Using VASP 6.6.1 with PBEsol, 12 crystals that contain niobium are screened one at a time for an effective hole mass of 0.4 mₑ, within 0.1 mₑ.

From earlier calculations, the band gap of each candidate is:

| candidate | structure | band gap (eV) |
|---|---|---|
| NbBiO4 | P-4m2 | 0.6 |
| Na2Li2Ta3NbO12 | R3 | 3.2 |
| Nb2Pb3O8 | C2 | 2.9 |
| NbVAg2O6 | Fm-3m | 0.4 |
| LaY2NbO7 | Cmcm | 3.0 |
| NbAu3Se4 | P-43m | 0.4 |
| TaNbCu6Se8 | P-42m | 1.4 |
| NaNbSe2 | P6_3/mmc | 0.5 |
| Sc2TaNbO8 | Immm | 2.2 |
| NbPb2BiO6 | I4/m | 1.3 |
| Ta3NbO10 | P4mm | 1.3 |
| Lu2TaNbO8 | P2 | 3.5 |

As earlier results for crystals that contain niobium show, a larger band gap usually means a larger effective hole mass. Candidates are chosen with this in mind. A first calculation for TaNbCu6Se8 returns 0.6 mₑ. The value is above target. A smaller band gap should help, so NbPb2BiO6 (band gap 1.3 eV) was run next and gives 0.4 mₑ. Target of 0.4 mₑ met. This crystal is the one the search was after.